We look among 11 crystals that contain iodine for one whose band gap is 4.370 eV, to within 0.200 eV. Each candidate is calculated separately with AM05 in SIESTA. Known formation energies of the candidates, from earlier calculations:

| candidate | formation energy (eV/atom) |
|---|---|
| RbAu3PI (P3m1) | -0.1954 |
| InPbI3 (Cmcm) | -0.8394 |
| CsPbICl2 (P4/mmm) | -1.4978 |
| TlPbI3 (Cmcm) | -0.9236 |
| AgPbI3 (Cmcm) | -0.6136 |
| Rb2CdPbI6 (P4/mmm) | -1.0895 |
| KIO3 (P2_1/m) | -0.8091 |
| K4I3Cl (Pm-3m) | -1.7553 |
| Cs4IBr3 (Im-3m) | -1.9977 |
| K4HI3 (Pm-3m) | -1.2899 |
| Cs4I3Br (Im-3m) | -1.9072 |

In earlier results for crystals that contain iodine, formation energy and band gap mostly move in opposite directions: a higher formation energy, a smaller band gap. That tells us where to look. First candidate: RbAu3PI. Its band gap comes out at 0.239 eV. The value falls short. A lower formation energy should help, so K4I3Cl, at -1.7553 eV/atom. It gives 4.256 eV. That settles it. This crystal is the one looked for.